We look for a crystal with a mean nearest-neighbour distance of 2.21 Å, give or take 0.04 Å, among 14 crystals of space group P-3m1. Each candidate is calculated in turn with SCAN in VASP.

The table below lists the mean atomic mass of each candidate, which is already known.

| candidate | mean atomic mass (u) |
|---|---|
| Si5Sn | 43.19 |
| Li2Mg2Pb2O5 | 50.63 |
| KAgI2 | 100.19 |
| Ti2MoN3 | 38.95 |
| Al2GaInO6 | 33.45 |
| Hf3CN2 | 95.92 |
| Li2GaRhO4 | 31.31 |
| Sr2CaS3 | 51.92 |
| Na2PtF6 | 39.45 |
| LaLuAl2O6 | 46.38 |
| CsAu3Se2 | 146.96 |
| Ni2RuSi6 | 43.00 |
| BaHfSb2O8 | 57.28 |
| Si5Ge | 35.51 |

Among crystals of space group P-3m1, a higher mean atomic mass mostly goes with a larger mean nearest-neighbour distance, according to earlier results. This guided which candidate to try next.

1. The search begins with LaLuAl2O6. Its mean nearest-neighbour distance is 1.93 Å.
2. The result is below the target. We therefore pick BaHfSb2O8, whose mean atomic mass is higher at 57.28 u, and obtain 1.96 Å.
3. The last result falls short, so we go to Hf3CN2, where the mean atomic mass is higher (95.92 u). The calculation gives 2.25 Å.

This is the crystal we were looking for, so the search ends here.